I tried to determine the biaxial strain in the (001) plane at which TiAl2 (Cmmm) reaches a density of 3.64 g/cm³, allowing a deviation of 0.01 g/cm³. All runs were done with PBE in the unnamed plane-wave code. Only -3.6, -2.4, -1.2 and 0 % could be used as settings in my runs.

I started at 0 % and got 3.53 g/cm³.
Because stretching a crystal usually lowers its density, and my value was too low, I tried -2.4 % next and obtained 3.64 g/cm³.
That is close enough to the target of 3.64 g/cm³, and the search ended after two runs.